Which of 11 crystals that contain silicon has a minimum direct gap of 0.9 eV, within 0.2 eV? The minimum direct gap is calculated with LAK in VASP for one candidate at a time. Before these calculations, the structures were relaxed with HSE06. The following table gives the known mean atomic mass of every candidate.

| candidate | structure | mean atomic mass (u) |
|---|---|---|
| SiSn6O8 | F-43m | 58 |
| Cd4SiSnO8 | P2/m | 52 |
| SiPb6O8 | F-43m | 93 |
| HfCd4SiO8 | P2/m | 56 |
| CdCu2SiTe4 | Ama2 | 97 |
| Si3Sn3N8 | Pm | 39 |
| GaSiO3 | P-31m | 29 |
| Ag2SiSe3 | Cmc2_1 | 80 |
| InCuSi2O6 | R3 | 33 |
| BaSiF6 | R-3m | 35 |
| Si2N2O | Cmc2_1 | 20 |

Previous results for crystals that contain silicon show mean atomic mass and minimum direct gap mostly moving in opposite directions, those with a higher mean atomic mass having a smaller minimum direct gap. This guides the selection. The search starts with GaSiO3, which gives 4.8 eV. Since the value is too high, Ag2SiSe3 is chosen next for its higher mean atomic mass of 80 u. It yields 1.6 eV. A straight line through the last two results puts the target at a mean atomic mass of about 91 u. Among the crystals left, SiPb6O8 comes nearest, with 93 u, and it gives 2.8 eV. Contrary to the rule of thumb, the result for SiPb6O8 moved away from the target. The mean atomic mass does not settle the matter, so further candidates follow. Since the value is too high, CdCu2SiTe4 is chosen next for its higher mean atomic mass of 97 u. It yields 0.8 eV. The result agrees with 0.9 eV within the tolerance, which identifies this crystal as the one sought.